Exercise: at which biaxial strain in the (0001) plane does the minimum direct gap of WMoSeS3 (R3m) reach 1.44 eV, within 0.03 eV? We answer this with rev-vdW-DF2 calculations in CP2K 2026.2. Consider only -3, -1.5, 0 and +1.5 %, since runs at any other setting are not possible here.

At 0 %, the calculation yields 1.05 eV.

The value is below the target, and a single point gives no direction. We therefore try +1.5 %, which gives 0.88 eV.

A straight line through the last two runs reaches the target at about -3.4 %. The nearest available setting is -3 %, which gives 1.46 eV.

The tolerance is satisfied, and the search is complete.